At which share of Te replaced by Br does the lattice parameter c of NaLiSc2Te4 (P4/mmm) reach 5.85 Å, within 0.01 Å? I answer this with PBE calculations in VASP 6.6.1. I can give results for 0, 6.25, 12.5 and 25 % only, since these are the settings at which runs are possible.

The first run, at 12.5 %, gives 5.79 Å.

This is below the target, and one run does not show which way to move. A second run at 0 % gives 5.85 Å. With this, the search is done. The result is within the tolerance, and it took two runs.